At which biaxial strain in the (001) plane does the band gap of Mg3BN3 (P4/mmm) come to 0.923 eV, within 0.020 eV? Calculations with rMGGAC in VASP 6.6.1 answer the question. The crystal structures come from an earlier relaxation with r2SCAN. The data set contains runs at -2, -1, 0, +1 and +2 % only.

A first run at 0 % returns 0.826 eV.

Too low, but one run leaves the direction unknown. We therefore run at +2 %, which yields 0.629 eV.

Drawing a straight line through the last two results, we expect the target at about -1.0 %. The run at -1 %, the nearest option, yields 0.927 eV.

That matches the target of 0.923 eV within the tolerance, and the search ends after three runs.